## Pressure as a control on the minimum direct gap of ScGa2InO6 (P3m1)

Which pressure gives ScGa2InO6 (P3m1) a minimum direct gap of 3.80 eV, within 0.01 eV? We answer this with HSEsol calculations in VASP. Before these calculations, we relax the crystal structures with PBEsol. Runs are available at 0, 2, 4 and 6 GPa and at no other setting, so the answer must be one of these.

We start with 0 GPa and obtain 3.55 eV. Our first choice is the setting at one end of the range, and the result is too low. Only one side is left to search. We continue with 2 GPa, which gives 3.64 eV.

The last two runs, joined by a straight line, put the target at about 5.6 GPa. We take 6 GPa as the nearest setting and find 3.81 eV. This is within the tolerance, so the search stops here.